For BeCdSeS (P3m1), we search for the biaxial strain in the (0001) plane that brings the band gap to 0.899 eV, within 0.020 eV. Each run uses revPBE in FLEUR. Before these calculations, the crystal structures were relaxed with PBEsol. The available runs use -2.25, -1.5, -0.75 and 0 %, and nothing lies in between.

The first run, at -0.75 %, gives 1.114 eV.

This is too high, and a single run does not show which way to go. A second run at -2.25 % gives 0.897 eV.

The search ends here, since the result matches 0.899 eV within the tolerance.